Strain along [0001] under uniaxial stress and the transverse strain of Cu3SeS2 (P-6m2)

I wanted to know at which strain along [0001] under uniaxial stress the transverse strain of Cu3SeS2 (P-6m2) reaches 0.5 %, within 0.1 %. I answered this with calculations using LDA in SIESTA. The answer has to come from runs at -2.4, -1.2, +1.2 and +2.4 %, as I cannot run at any other setting.

The first run, at +1.2 %, gives -0.2 %. So far the value is too low. Since a crystal that is stretched in one direction usually shrinks across it, I moved to -1.2 %, which gives 0.2 %. The linear estimate from the last two runs is about -3.0 %. I used -2.4 %, the nearest setting available, and it gives 0.5 %. This is within the tolerance, so I ended the search here.